Finding the right share of Cu replaced by Ag for a target lattice parameter a in Cu2O (Pn-3m)

For Cu2O (Pn-3m), I searched for the share of Cu replaced by Ag that sets its lattice parameter a to 4.7981 Å, within 0.0300 Å, using PBE in the unnamed plane-wave code. The settings available to me were limited to 0, 25, 75 and 100 %.

My first run, at 75 %, gives 4.7173 Å. Too low, but a single run does not show which way the value moves. A second run at 25 % gives 4.5426 Å.

The linear estimate from the last two runs is about 98 %. The nearest setting I can use is 100 %, which gives 4.8123 Å. This falls within the tolerance, and I stopped there.